# Finding the thickness of a film with (11-20) faces that gives Al2SbP (R3m) the wanted ionisation energy

At which thickness of a film with (11-20) faces does the ionisation energy of Al2SbP (R3m) reach 5.585 eV, within 0.040 eV? I ran PBE0@PBE calculations in GPAW to find out. All structures come from an earlier relaxation with PBE. The runs are limited to the following settings: 4.1, 8.3, 12.4 and 16.6 Å.

First run at 8.3 Å: 5.801 eV. That's too high, and one run doesn't show which way to go, so the next is at 4.1 Å. It gives 6.296 eV.

That step went the wrong way. Trying 12.4 Å on the other side gives 5.560 eV. That meets the target of 5.585 eV within the tolerance. The search is finished.